This part of the report searches for the biaxial strain in the (010) plane that gives GaIn3As2P2 (Cm) a strain normal to the plane of 1.283 %, within 0.100 %, based on calculations with MACE-MPA-0 in MACE. Only the settings -1.6, -0.8, +0.8 and +1.6 % were available for the runs.

At -0.8 %, the first calculation gives 0.646 %.

Physics gives a clear hint here: a crystal that is stretched in a plane usually gets thinner across it. With the value too low, the next setting to try was -1.6 %, and it produced 1.327 %. As this falls within the allowed deviation from 1.283 %, the search stopped here, having taken two runs in total.